Hunting for a particular effective hole mass among crystals that contain sodium

The task is to find, among 12 crystals that contain sodium, one with an effective hole mass of 0.605 mₑ, give or take 0.080 mₑ. Candidates are calculated one by one with vdW-DF-cx in SIESTA 5.4.2. For each candidate, the band gap has already been calculated. Those values are as follows.

```
candidate           band gap (eV)
NaNbSe2 (P6_3/mmc)            0.6
NaLi2P (Heusler)              1.4
NaLi2As (Heusler)             1.2
Na10In2Se3S5 (P1)             1.8
Na4BrF3 (Pm-3m)               5.1
NaLiTaNbO6 (R3)               3.0
K2NaRhF6 (Fm-3m)              1.9
Na4Br3F (Pm-3m)               4.4
Na5InSe2S2 (P2_1)             1.7
Na2BrF (P4/mmm)               4.7
K2NaCl3 (I4/mmm)              5.1
Na3LiH4 (Pm-3m)               3.6
```

Looking at earlier results for crystals that contain sodium, a larger band gap generally comes with a larger effective hole mass. This trend, limited to crystals that contain sodium, shapes the search.

Beginning with Na2BrF, we obtain an effective hole mass of 1.771 mₑ. The last result is too high. Going to a smaller band gap means Na3LiH4, with 3.6 eV, and its result is 1.051 mₑ. Joining the last two results with a straight line gives a band gap of about 2.9 eV for the target, and among the remaining crystals NaLiTaNbO6 (3.0 eV) lies nearest. Its result is 2.314 mₑ. Contrary to the rule of thumb, NaLiTaNbO6 takes us further from the target, a reminder that the band gap is not the whole story. We carry on. Since the value is above the target, a crystal with a smaller band gap comes next. NaLi2As, whose band gap is 1.2 eV, yields 0.279 mₑ. A linear estimate from the two latest results places the target at about 1.5 eV in band gap. NaLi2P, at 1.4 eV, is the closest remaining candidate, giving 0.368 mₑ. The last result is too low. Going to a larger band gap means Na5InSe2S2, with 1.7 eV, and its result is 0.605 mₑ. With that result, the search has found its crystal, after six runs.